This section searches 15 crystals of four elements for a volume per atom of 19.8 Å³, within 0.5 Å³. Each candidate is calculated in turn with PBE in SIESTA. For every candidate, the mean atomic mass is already known. It is given in the table below.

```
candidate            mean atomic mass (u)
CoPd3Te2Se2 (P3m1)                     99
Ta2CuHgO6 (R32)                        72
SrMgCuAs2 (P3m1)                       65
Mg2Zn3CdO6 (R3)                        38
MnCoNiSi (F-43m)                       50
Sr3ZrSn2O9 (P4/mmm)                    49
Ga4SbAs2N (Pm)                         71
LiPbBO4 (I-4)                          41
Mg3SiGe2N6 (P31m)                      28
MgCuPCl (P4/mmm)                       39
KNa2Au3Sb2 (R3m)                      115
Ti2TaRuSi4 (Pmmm)                      61
LaTa2AlS8 (C2)                         65
CaCuSO (Pmmm)                          38
KYSn2O6 (P4/mmm)                       46
```

The choice of candidates is guided by earlier results. For crystals of four elements, those with a higher mean atomic mass mostly have a larger volume per atom.

The first run is for KNa2Au3Sb2. It gives 27.9 Å³. This is above the target. The next crystal is Ta2CuHgO6, whose mean atomic mass of 72 u is lower. It gives 12.3 Å³. A straight line through the last two results puts the target at a mean atomic mass of about 93 u. Among the remaining candidates, CoPd3Te2Se2 comes nearest, at 99 u. It gives 19.9 Å³. The result matches the target of 19.8 Å³ within the tolerance. The search ends with this crystal.